# Identifying a crystal of specified transverse speed of sound among crystals of three elements

This search examines 13 crystals of three elements for a transverse speed of sound of 3.239 km/s, with a tolerance of 0.070 km/s. Each candidate is calculated individually with MACE-MPA-0, using MACE. The candidates and their volume per atom, as known from earlier calculations, are given in the table below.

| candidate | structure | volume per atom (Å³) |
|---|---|---|
| Co2NiRu | P4/mmm | 11.768 |
| LiZnGe | P6_3mc | 16.719 |
| AlRu2W | Heusler | 14.238 |
| MgAl2N2 | R-3m | 11.242 |
| Ti2PdPt | Pmm2 | 15.593 |
| Hf3Ta5N8 | Amm2 | 10.986 |
| Na5Au3O4 | I4/mmm | 16.581 |
| SrLi4N2 | I4_1/amd | 13.918 |
| AlRhIr | P3m1 | 14.108 |
| Hf2AlC | Imm2 | 15.595 |
| TiTaGe2 | Pmm2 | 16.380 |
| Al5CoNi4 | Cmmm | 11.931 |
| ScHfSi | P6_3/mmc | 18.541 |

Earlier results for crystals of three elements show that those with a larger volume per atom mostly have a lower transverse speed of sound. This guides the choice of candidates.

1. For Hf3Ta5N8, the first candidate, the transverse speed of sound comes out as 3.317 km/s.
2. Since the result is too high, the search moves to a larger volume per atom. The candidate MgAl2N2, whose volume per atom is 11.242 Å³, gives 4.853 km/s.
3. Against the expected tendency, MgAl2N2 gives a value further from the target. This shows that the volume per atom alone does not determine the outcome, and the search proceeds. Since the result is too high, the search moves to a larger volume per atom. The candidate Ti2PdPt, whose volume per atom is 15.593 Å³, gives 1.941 km/s.
4. A straight line through the last two results puts the target at a volume per atom of about 13.654 Å³. Of the remaining candidates, SrLi4N2 comes closest, at 13.918 Å³, and gives 3.219 km/s.

This result matches the target within the tolerance, so the crystal is the one being looked for. The search required four runs.